Selecting among crystals of space group I4mm by their longitudinal speed of sound

The question here is which of 11 crystals of space group I4mm has a longitudinal speed of sound of 8.013 km/s to within 0.200 km/s. We calculate the longitudinal speed of sound candidate by candidate with PBEsol, using VASP.

Each candidate's volume per atom is already available from earlier calculations, and we list these values here.

| candidate | volume per atom (Å³) |
|---|---|
| Al2NiAgRu | 13.42 |
| KNa3Mg4Sb4 | 28.21 |
| Ti2NbCN2 | 9.94 |
| BaLaAlO4 | 13.32 |
| HfTaNbC3 | 11.35 |
| Nb2V2Si4As3P | 14.70 |
| K3NaMg4Sb4 | 30.37 |
| Cs2TeBrCl5 | 32.30 |
| Hf2NbCN2 | 11.33 |
| Al3CuRu | 13.51 |
| Cs2SnBrCl5 | 31.58 |

Among crystals of space group I4mm, a larger volume per atom has mostly gone together with a lower longitudinal speed of sound in earlier results. This trend guides which candidate we try next.

We begin with Al2NiAgRu, whose longitudinal speed of sound comes out at 5.891 km/s. This is too low, so we turn to a crystal with a smaller volume per atom: Ti2NbCN2, whose volume per atom is 9.94 Å³. It gives 9.405 km/s. Drawing a straight line through the last two points, we expect the target at a volume per atom of roughly 11.32 Å³. Hf2NbCN2, at 11.33 Å³, is the nearest of those remaining and gives 6.652 km/s. At this point the search ends without a match. Going by the results so far and the rule that guided the search, the crystal we are looking for should have a volume per atom between 9.94 Å³ and 11.33 Å³, yet none of the untried candidates falls in that range. The closest we came was Hf2NbCN2, with 6.652 km/s.